This search determines the share of Ni replaced by Pt that brings the formation energy of Ni6Si5Ge (Pm) to −0.4544 eV/atom, within 0.0100 eV/atom. Calculations use PBE and are performed in SIESTA. Runs are available only at the following settings: 0, 33.3, 66.7, 83.3 and 100 %.

The initial calculation at 0 % yields −0.3969 eV/atom. Run 1 was made at an extreme setting, and its result was too high. The search therefore continues on one side only, with 66.7 %. Result: −0.4806 eV/atom.

A straight line through the last two runs reaches the target at about 46 %. The nearest available setting is 33.3 %, which gives −0.4293 eV/atom. No available setting meets the tolerance. The target of −0.4544 eV/atom falls between the results for 33.3 % and 66.7 %, which are adjacent settings. Closest result: −0.4293 eV/atom, with 33.3 %. A straight line between the two results gives the target at approximately 50 %.

All runs described above are listed below in order of execution.

| share replaced (%) | formation energy (eV/atom) |
|---|---|
| 0 | −0.3969 |
| 66.7 | −0.4806 |
| 33.3 | −0.4293 |